Target: a shear modulus of 62.4 GPa, within 5.0 GPa, among 11 crystals of space group P-62m. Candidates were calculated one by one with PBE in the unnamed code.

Previous calculations provide the formation energy for every candidate, listed below.

| candidate | formation energy (eV/atom) |
|---|---|
| TaNb5N6 | -1.14 |
| Mg6Si2B | 0.04 |
| ZrHf5N6 | -1.64 |
| Zr12MnNiTe4 | -0.56 |
| ZrTa2N3 | -1.24 |
| MgCuP | -0.44 |
| LaMgTl | -0.38 |
| ZrHf2Ta3N6 | -1.34 |
| Zr2HfTa3N6 | -1.35 |
| PdPtSi | -0.71 |
| AlNi6Sn2 | -0.18 |

For crystals of space group P-62m, earlier results show that a higher formation energy mostly goes with a lower shear modulus. The choice of candidate follows this.

1. Starting with ZrHf2Ta3N6, we obtain 170.4 GPa.
2. The result is above the target, so we moved to MgCuP, whose formation energy is higher at -0.44 eV/atom. It gives 47.0 GPa.
3. Linearly, the target should lie at a formation energy of about -0.55 eV/atom. The nearest remaining crystal is Zr12MnNiTe4 (-0.56 eV/atom), which gives 59.0 GPa.

This meets the target of 62.4 GPa, so it is the crystal in question.